Finding the strain along [100] under uniaxial stress that gives Ni3Ag3Sn2 (Pm) a chosen density

Here the strain along [100] under uniaxial stress serves as the setting to be tuned. The goal is a density of 9.977 g/cm³ for Ni3Ag3Sn2 (Pm), within 0.005 g/cm³, as calculated with PBEsol in VASP 6.6.1. The search is restricted to -1.6, -0.8, 0, +0.8 and +1.6 %, since runs are possible at these settings alone.

The initial setting is 0 %. It gives 9.941 g/cm³. It is known that stretching a crystal usually lowers its density. With the current value too low, this fixes the side on which the next setting lies. The run at −1.6 % gave 9.990 g/cm³. Following a straight line through the two latest results, the target should lie near −1.18 %. The run is made at −0.8 % and yields 9.967 g/cm³. The settings −1.6 % and −0.8 % are adjacent in the available range. The target, 9.977 g/cm³, falls between their results. Neither result is within the tolerance, so no setting meets the target. The nearest result comes from −0.8 % and is 9.967 g/cm³. Linear interpolation between the two places the target at about −1.15 %.